## Target density in crystals of space group Pmc2_1 that contain platinum

Which of 10 crystals of space group Pmc2_1 that contain platinum has a density of 9.93 g/cm³, within 0.08 g/cm³? The density is calculated with PET-OMat-S in UPET, one candidate at a time. The table lists the mean atomic mass of each candidate, which is already known:

| candidate | mean atomic mass (u) |
|---|---|
| PdPtSi2 | 89 |
| PdPtSiGe | 101 |
| NiPtGe2 | 100 |
| TaAl2Pt | 107 |
| CoPtSi2 | 78 |
| NbAl3Pt2 | 94 |
| NiPtSiGe | 89 |
| ZrPt2Si3 | 94 |
| Ta3NbPt2 | 171 |
| NiPdPtSi | 97 |

For crystals of space group Pmc2_1 that contain platinum, mean atomic mass and density mostly rise together in earlier results. A higher mean atomic mass thus points to a higher density. This rule is limited to crystals of space group Pmc2_1 that contain platinum.

TaAl2Pt is calculated first and gives 11.11 g/cm³. Above target. We move to a lower mean atomic mass and calculate NbAl3Pt2, at 94 u. This gives 9.93 g/cm³. This crystal is the one we were looking for. The search ends after two runs.